For MgZnO2 (P3m1), I searched for the thickness of a film with (11-20) faces that sets its electron affinity to 3.153 eV, within 0.007 eV, using r2SCAN in the unnamed plane-wave code. I could only run the calculations at 4.9, 6.5, 8.2 and 9.8 Å, so the answer has to come from those settings.

At 4.9 Å, the result is 3.089 eV.

Because I had started at an extreme setting and fallen short, there was only one direction left to go. I moved to 8.2 Å and obtained 3.194 eV.

4.9 Å and 8.2 Å lie on either side of the target, so 6.5 Å is the natural next step. It gives 3.158 eV.

This falls within the tolerance, and I stopped there.